Picking one of the crystals of three elements by its transverse speed of sound

Goal: find which of 10 crystals of three elements has a transverse speed of sound of 2.08 km/s, within 0.10 km/s. We calculate the transverse speed of sound one candidate at a time with PET-OMat-S in UPET. Known beforehand for all candidates, the mean atomic mass is:

| candidate | mean atomic mass (u) |
|---|---|
| Ti2Nb3N5 (I4/mmm) | 44 |
| Al3Fe2Ni3 (Amm2) | 46 |
| GaIr2Ge (Pmc2_1) | 132 |
| Ni2SiGe (P2_1) | 55 |
| LiCo2O4 (Imma) | 27 |
| VAlC2 (R3m) | 25 |
| TaNbTe8 (P422) | 129 |
| Cs4Sb3As3 (Cm) | 112 |
| In12FeOs3 (Amm2) | 125 |
| Ni3SeS (R32) | 57 |

The choice follows a trend from earlier results: in crystals of three elements, the mean atomic mass and transverse speed of sound mostly move in opposite directions, so a higher mean atomic mass points to a lower transverse speed of sound. Ni3SeS goes first, with a transverse speed of sound of 2.61 km/s. Above target, so a higher mean atomic mass is next: In12FeOs3 (125 u) gives 2.32 km/s. The result lies above the target. Next is GaIr2Ge, whose mean atomic mass is higher (132 u), and it yields 2.12 km/s. This crystal fits 2.08 km/s, so the search closes after three runs.